### Finding the biaxial strain in the (0001) plane that gives SiGe2Sn (R3m) a chosen density

At which biaxial strain in the (0001) plane does the density of SiGe2Sn (R3m) equal 4.629 g/cm³, within 0.010 g/cm³? Calculations with PBE in VASP settle it. Settings are fixed in advance. They are 0, +1, +2 and +3 %, and runs are possible at these only.

The opening run uses +2 %. It yields 4.553 g/cm³.

So far the result is too low. Since stretching a crystal usually lowers its density, the search moves to +1 %. That run gives 4.626 g/cm³. This lies within the tolerance. The search took two runs.